The target is a formation energy of 0.61 eV/atom, with a tolerance of 0.05 eV/atom. The candidates are 14 crystals that contain carbon. The formation energy comes from PET-OMat-S+D3(BJ) calculations in UPET, one crystal at a time.

The mean atomic mass of each candidate is already known and listed below.

| candidate | mean atomic mass (u) |
|---|---|
| H3CCl (P2_1/c) | 10.10 |
| NbInC2 (P6_3mc) | 57.94 |
| TiSiC2 (R3m) | 24.99 |
| K4PbSeC (R3m) | 64.94 |
| NbGaC2 (P6_3mc) | 46.66 |
| VInC2 (P6_3mc) | 47.45 |
| Li4SiCS6 (C2) | 21.68 |
| Si7SnC8 (P3m1) | 25.71 |
| LiTlC (half-Heusler) | 74.44 |
| NbBiC2 (R3m) | 81.48 |
| C8NCl4 (P-1) | 19.38 |
| Si2GeSn3C4 (P1) | 53.30 |
| VBiC2 (R3m) | 70.99 |
| PtH12C12N2Cl4 (P-1) | 16.81 |

Within crystals that contain carbon, the formation energy is mostly higher where the mean atomic mass is higher. Earlier results show this trend. It guides which candidate comes next.

First candidate: TiSiC2, with a formation energy of −0.07 eV/atom.

Too low. NbInC2 is chosen next for its higher mean atomic mass of 57.94 u. The result is 0.60 eV/atom.

This crystal is the one sought. The search ends.